A crystal among films that contain rubidium with the target ionisation energy

To find which of 8 films that contain rubidium has an ionisation energy within 0.050 eV of 3.677 eV, I calculated the candidates in turn with HSE06@PBE, using GPAW. Before these calculations I had relaxed the crystal structures with PBE.

From earlier calculations, the band gap of each candidate is already known:

| candidate | crystal structure | film | band gap (eV) |
|---|---|---|---|
| RbAu(110) | CsCl type | 17.8 Å | 0.980 |
| RbLuSO(11-20) | R3m | 7.4 Å | 3.389 |
| Cs3RbK2Au6Se6(010) | – | 11 Å, K at the surface | 2.392 |
| RbNaICl(110) | P4mm | 9.7 Å | 4.748 |
| CsRbAu2Se2(010) | – | 11 Å, Rb at the surface | 2.429 |
| Rb2S3(100) | Cmc2_1 | 11.3 Å | 2.410 |
| CsRbI2(11-20) | R-3m | 8.1 Å | 4.086 |
| RbAlO2(010) | Pna2_1 | 11.9 Å | 4.383 |

Earlier results for films that contain rubidium show that those with a larger band gap mostly have a higher ionisation energy, so I used that to guide my choice.

For Rb2S3(100), my first calculation, I got 5.111 eV. Too high. Next I took RbAu(110), whose band gap is smaller (0.980 eV), and got 3.665 eV. That makes this the crystal I was after, matching 3.677 eV closely enough.